We look for a maximum zone-centre phonon frequency without LO shift of 147.3 cm⁻¹, within 10.0 cm⁻¹, among 13 crystals of space group R-3m that contain chlorine. Each candidate gets its own PBEsol calculation in VASP 6.6.1.

Below are the candidates with their mean nearest-neighbour distance, taken from earlier calculations.

| candidate | mean nearest-neighbour distance (Å) |
|---|---|
| Na4TlBrCl4 | 2.87 |
| AgAuCl2 | 2.72 |
| Ca2AsCl | 2.91 |
| CsICl2 | 2.81 |
| NaInCl4 | 2.65 |
| Cs2BrCl | 3.50 |
| CsKCl2 | 3.23 |
| BaHgCl2F2 | 2.40 |
| Ca2NCl | 2.55 |
| InAgCl2 | 2.82 |
| Na2BrCl | 2.86 |
| Ca2PCl | 2.85 |
| Li4PCl | 2.43 |

Earlier results for crystals of space group R-3m that contain chlorine show that a larger mean nearest-neighbour distance mostly goes with a lower maximum zone-centre phonon frequency without LO shift. This guides the choice among these candidates.

Ca2AsCl is calculated first and gives 237.4 cm⁻¹. Since the result is too high, the next choice is CsKCl2, with a larger mean nearest-neighbour distance of 3.23 Å. The calculation gives 142.2 cm⁻¹. This crystal meets the target. No further candidates are needed.